**Biaxial strain in the (10-10) plane as a control on the mean nearest-neighbour distance of In4CoAu (R-3m)**

At which biaxial strain in the (10-10) plane would the mean nearest-neighbour distance of In4CoAu (R-3m) come to 2.6731 Å, within 0.0020 Å? We answered this with PBE runs in VASP. Only the settings -2.4, -1.2, 0, +1.2 and +2.4 % were accessible to the calculations.

The search began at 0 %, with a result of 2.6910 Å.

The value was too high. Since stretching a crystal usually moves its atoms apart, the next run used -1.2 %, which gave 2.6742 Å. That result lay close enough to the target of 2.6731 Å, so no further runs were made.